Exercise: search 9 crystals of the Cu3Au type for a Debye temperature of 572.21 K. The tolerance is 10.00 K. We calculate one candidate at a time with PBEsol in VASP.

Before starting, we collect the mean nearest-neighbour distance of each candidate. These results come from earlier calculations and appear in the table below.

| candidate | mean nearest-neighbour distance (Å) |
|---|---|
| CuAu3 | 2.81 |
| BaIn3 | 3.47 |
| Au3Pb | 3.03 |
| TaIr3 | 2.75 |
| Zn3Pb | 2.99 |
| NbCo3 | 2.53 |
| CaCd3 | 3.22 |
| Ni3Sn | 2.60 |
| Al3Ir | 2.72 |

Earlier results give us a guide for crystals of the Cu3Au type. In them, the mean nearest-neighbour distance and the Debye temperature mostly move in opposite directions. So a larger mean nearest-neighbour distance points to a lower Debye temperature. The search begins with Au3Pb, which gives 72.34 K. Too low. Next comes NbCo3, with a smaller mean nearest-neighbour distance of 2.53 Å. It yields 569.43 K. This lies within the tolerance. The search therefore stops at this crystal.